At which biaxial strain in the (001) plane does ZrTiSi4 (Amm2) have a volume per atom of 15.585 Å³, within 0.030 Å³? The calculations below, done with PBEsol in the unnamed code, answer this. The available settings for runs are -1.2, 0, +1.2 and +2.4 %, and no others.

Run one, at -1.2 %: 14.912 Å³.

The value so far is too low. Since stretching a crystal usually gives it more volume, the next run was +1.2 %, which gave 15.353 Å³.

Drawing a straight line through the last two results puts the target near +2.5 %. I ran the nearest setting, +2.4 %, and got 15.583 Å³.

This lies within the tolerance of the target, which ends the search.